Using UPET with PET-OMAD-S, 17 crystals that contain magnesium are screened one at a time for a Young's modulus of 32.1 GPa, within 3.0 GPa.

The table below lists the volume per atom of each candidate, taken from earlier calculations.

```
candidate,volume per atom (Å³)
Mg2Ag (P6_3/mmc),20.18
MgIn4CdS8 (F-43m),22.54
MgAgPdSn (F-43m),17.43
Li4MgZn3As4 (P-43m),17.56
MgCdGe (half-Heusler),21.66
Mg2NiAgSb2 (P-4m2),20.24
MgCdGe2O6 (Pmn2_1),9.84
SrMg2 (P6_3/mmc),30.42
LiMgCdPd (F-43m),16.47
MgCdTe2 (Cm),33.80
MgCd2S3 (P3m1),23.99
MgPb2TeSe2 (Immm),27.29
MgO (wurtzite),11.90
MgZn2Se3 (I-4m2),23.58
Mg6BiAs3 (Cm),22.84
MgScSe2I (I-4m2),28.85
Mg4TeSe2S (Cm),26.76
```

Guided by earlier results for crystals that contain magnesium, where a larger volume per atom mostly came with a lower Young's modulus, the search picks candidates accordingly.

Run 1: LiMgCdPd, with 66.2 GPa.

That is too high, so a crystal with a larger volume per atom is next: Mg2NiAgSb2, with a volume per atom of 20.24 Å³. It gives 90.4 GPa.

Contrary to the trend, Mg2NiAgSb2 moves the result away from the target. The search proceeds with volume per atom as a rough guide only. Next, Mg4TeSe2S, picked for its larger volume per atom of 26.76 Å³ because the last value was too high. It returns 37.8 GPa.

From the last two results, a linear estimate calls for a volume per atom of roughly 27.47 Å³. Next is MgPb2TeSe2, with 27.29 Å³, returning 66.3 GPa.

The result for MgPb2TeSe2 moved away from the target, against the rule of thumb, so volume per atom is not all that counts. The search continues. With the result too high, the search moves to SrMg2, whose volume per atom is 30.42 Å³, a larger value. It yields 32.3 GPa.

Since this crystal fits, the search stops after five runs.